For TaWMoN3 (R3), the biaxial strain in the (0001) plane is sought that gives a density of 13.22 g/cm³ to within 0.03 g/cm³. Each setting is evaluated with optB88-vdW in VASP 6.6.1. Runs can be carried out at -1.5, -0.75, 0, +0.75 and +1.5 %, and at no other settings.

The search begins at -1.5 %, where the result is 13.51 g/cm³.

As the result is too high and stretching a crystal usually lowers its density, the search moves to -0.75 %. That run gives 13.37 g/cm³.

Drawing a straight line through the two most recent results puts the target near +0.05 %. The closest setting that can be used, 0 %, yields 13.23 g/cm³.

Since the target of 13.22 g/cm³ is met within the tolerance, the search stops here.